## Which of the crystals that contain aluminium has the wanted band gap?

Among 8 crystals that contain aluminium, the one with a band gap of 1.127 eV is to be found, to within 0.100 eV. The candidates are calculated one at a time in the unnamed code with HSE06. The structures were not relaxed in these calculations. They had already been relaxed with PBEsol.

For all candidates, the mean atomic mass is known in advance. It is given in the table below.

| candidate | mean atomic mass (u) |
|---|---|
| SrTiAl2O6 (I-42m) | 28.54 |
| Al2FeBiO6 (R3) | 41.48 |
| YAlAsN (P3m1) | 51.20 |
| LuScAl2O6 (I-42m) | 36.99 |
| Al3In3SbAs4P (Cm) | 73.15 |
| Al2O3 (R-3c) | 20.39 |
| Al2In3SbAs4 (Cm) | 81.99 |
| Al3GaS4 (I-42m) | 34.86 |

Among crystals that contain aluminium, a higher mean atomic mass has mostly been found together with a smaller band gap in earlier results. The search is guided by this rule.

The calculation is first made for Al3In3SbAs4P, giving 1.469 eV. A higher mean atomic mass should bring the value down, so Al2In3SbAs4 is chosen, with 81.99 u. Its result is 1.078 eV. This crystal is therefore the one that was looked for, and the search is complete.